We look for the pressure at which the minimum optical phonon frequency of YAlO3 (P3m1) reaches 146.5 cm⁻¹, within 0.6 cm⁻¹, using PET-OMAD-S+D3(BJ) in UPET. Any run has to use one of 0, 2, 4 and 6 GPa.

At 4 GPa, the first result is 154.1 cm⁻¹.

That is too high, and one run does not show which way to go, so a second run follows at 2 GPa. It gives 149.9 cm⁻¹.

From a straight line through the two latest results, the target should lie near 0.4 GPa. The closest setting, 0 GPa, gives 146.4 cm⁻¹.

This lies within the tolerance of the target, so the search ends after three runs.